## Finding the biaxial strain in the (010) plane that gives FeNiB (Fmmm) the wanted mean nearest-neighbour distance

We're searching for the biaxial strain in the (010) plane that gives FeNiB (Fmmm) a mean nearest-neighbour distance of 2.108 Å, plus or minus 0.002 Å, by running PBE in GPAW at several settings. Runs exist for -3, -2, -1 and 0 %. Those are the only settings we can pick from.

At 0 %, the first calculation comes out at 2.138 Å. The value so far is too high. We know that stretching a crystal usually moves its atoms apart, so the next setting should lie on the side that corrects this. That points to −1 %, which gives 2.127 Å. A straight line through the last two results hits the target at roughly −2.7 %. The nearest setting to that is −3 %, which gives 2.107 Å. That is within the tolerance, so the search ends here, after three runs.